# Searching crystals that contain sulfur for a given minimum optical phonon frequency

Using HSE06 in VASP 6.6.1, I calculate the minimum optical phonon frequency of 8 crystals that contain sulfur one by one until one comes to 115.8 cm⁻¹, within 3.0 cm⁻¹. The mean atomic mass of each candidate is already known and listed below.

\begin{tabular}{lrr}
\hline
candidate & structure & mean atomic mass (u) \\
\hline
CaS2 & Immm & 34.7 \\
MgHgS2 & R-3m & 72.3 \\
Ba2HfSe2S2 & I4/mmm & 96.5 \\
CdS & wurtzite & 72.2 \\
BaS2 & Immm & 67.2 \\
ScInS2 & R-3m & 56.0 \\
Cu2S & Pn-3m & 53.1 \\
MgZnS2 & P-4m2 & 38.5 \\
\hline
\end{tabular}

Among crystals that contain sulfur, earlier results show that a higher mean atomic mass mostly comes with a lower minimum optical phonon frequency. So I use the mean atomic mass to decide which candidate to try. For CdS, the first candidate, I get a minimum optical phonon frequency of 47.6 cm⁻¹. Since the value is too low, I move to CaS2, whose mean atomic mass is lower at 34.7 u. The result is 140.8 cm⁻¹. I draw a straight line through the last two points and read off a mean atomic mass of about 44.8 u. Among those left, MgZnS2 (38.5 u) is nearest, and I get 105.1 cm⁻¹. After three runs, I have not found the crystal I am looking for. The results so far and the rule that guided the search put its mean atomic mass between 34.7 u and 38.5 u, but none of the candidates I have not yet tried falls in that range. The closest result was for MgZnS2, at 105.1 cm⁻¹.